**Screening crystals with the zinc-blende structure for density**

Among 11 crystals with the zinc-blende structure, one with a density of 5.112 g/cm³, to within 0.100 g/cm³, is sought. Each candidate is calculated in turn with PW91 in VASP.

The mean atomic mass is already known for each candidate:

```
candidate  mean atomic mass (u)
HgS                       116.3
AlAs                       51.0
BeTe                       68.3
CdTe                      120.0
GaAs                       72.3
ZnS                        48.7
HgSe                      139.8
GaSb                       95.7
InAs                       94.9
GaF                        44.4
GaP                        50.3
```

The choice among crystals with the zinc-blende structure is guided by earlier results. Within crystals with the zinc-blende structure, a higher mean atomic mass mostly comes with a higher density.

A first calculation for AlAs yields 3.596 g/cm³. With the value too low, the next candidate is InAs, with a higher mean atomic mass (94.9 u). It yields 5.324 g/cm³. The target lies below this value, so GaAs, at a lower mean atomic mass of 72.3 u, is calculated next: 5.063 g/cm³. The search ends with this crystal, which meets the target of 5.112 g/cm³ after three runs.